Finding a crystal with the wanted transverse speed of sound among crystals of space group P-4m2

Out of 10 crystals of space group P-4m2, I wanted one whose transverse speed of sound came to 2.6 km/s within 0.1 km/s. I ran PET-MAD-S 1.6 calculations in UPET, one candidate after another.

The table below lists the mean nearest-neighbour distance of each candidate, taken from earlier calculations.

| candidate | mean nearest-neighbour distance (Å) |
|---|---|
| MgHgSe2 | 2.6062 |
| ReW7 | 2.5889 |
| Ge3C | 2.1589 |
| Al4AsP3 | 2.3867 |
| HfSiC2 | 1.9841 |
| Al2SbP | 2.4809 |
| CuAgBr2 | 2.5142 |
| Ba2Hf2H3N3 | 2.2553 |
| Li4AgAuSb2 | 2.8362 |
| RbK3Bi8 | 3.4954 |

I relied on a trend seen in earlier results for crystals of space group P-4m2: a larger mean nearest-neighbour distance mostly came with a lower transverse speed of sound. I started with RbK3Bi8, which gave 1.2 km/s. The result was below the target, so the next candidate needed a smaller mean nearest-neighbour distance. I chose MgHgSe2 (2.6062 Å), which gave 1.7 km/s. That was too low, so I took a crystal with a smaller mean nearest-neighbour distance next: Ba2Hf2H3N3, with a mean nearest-neighbour distance of 2.2553 Å. It gave 3.0 km/s. A straight line through the last two results put the target at a mean nearest-neighbour distance of about 2.3633 Å. Of the crystals left, Al4AsP3 came nearest (2.3867 Å), and it gave 4.1 km/s. The step to Al4AsP3 led away from the target, against expectation, so the mean nearest-neighbour distance did not tell the whole story. The search continued. Since the value was too high, I went for ReW7, with a larger mean nearest-neighbour distance of 2.5889 Å. It came out at 2.6 km/s. Since that was close enough to 2.6 km/s, this crystal was the one sought.